Which of 15 crystals of space group Fmm2 has a density of 3.306 g/cm³, within 0.500 g/cm³? To answer this, the density of one candidate after another is calculated with PBEsol in the unnamed plane-wave code.

The mean atomic mass of each candidate is known beforehand and appears in the table below.

| candidate | mean atomic mass (u) |
|---|---|
| Na4AgAu3Te2Se2 | 100 |
| Zr3MoSi2 | 71 |
| La3Lu3Ga2O10 | 69 |
| Li2Cd2Pd3Pt9 | 145 |
| TaW3Mo | 166 |
| ZrTa2MoSi2 | 101 |
| InAu12Sb3 | 178 |
| Ga2Ag2TeSe3 | 90 |
| Ru | 101 |
| Cs2InAgBr3Cl3 | 83 |
| Si2Se3S | 54 |
| Ge2Se3S | 69 |
| ZrTa3Si2 | 115 |
| Ge3Sn | 84 |
| Si3Sn | 51 |

In earlier results for crystals of space group Fmm2, candidates with a higher mean atomic mass have mostly had a higher density. This is used here to narrow the choice.

We begin with ZrTa3Si2, for which the calculation gives 11.611 g/cm³.

The result lies above the target, so the next choice is Si3Sn, with a lower mean atomic mass of 51 u. This gives 3.435 g/cm³.

The result falls within the tolerance, so this crystal is the one sought, found after two runs.